We searched 11 crystals that contain ruthenium for a formation energy of −0.28 eV/atom (within 0.02 eV/atom). The formation energy of each candidate was computed in turn with MACE-MPA-0 in MACE. Earlier calculations give the mean nearest-neighbour distance for every candidate, as summarised in the following table.

| candidate | structure | mean nearest-neighbour distance (Å) |
|---|---|---|
| NiRu2 | C2/m | 2.557 |
| Lu2Co5RuB4 | Cmmm | 2.212 |
| AlNiCuRu | F-43m | 2.535 |
| Ni2Ir3RuSi3 | P3m1 | 2.383 |
| NiRuGe2 | Pmc2_1 | 2.434 |
| CoPtRu2Si8 | P4mm | 2.401 |
| CaRuSO2 | P4/mmm | 2.233 |
| SrTaRu2Si2 | P4mm | 2.586 |
| Fe2PtRu | P4/mmm | 2.606 |
| IrRu5 | R32 | 2.671 |
| AlNi6Ru | P4/mmm | 2.522 |

We are guided by earlier results for crystals that contain ruthenium, in which a larger mean nearest-neighbour distance mostly came with a higher formation energy.

The first candidate is Fe2PtRu, with a formation energy of 0.06 eV/atom.

The result exceeds the target, which points to a smaller mean nearest-neighbour distance. We therefore take NiRuGe2 (2.434 Å) and obtain −0.28 eV/atom.

This is within the tolerance of the target value, so this crystal is the one we were looking for, found after two runs.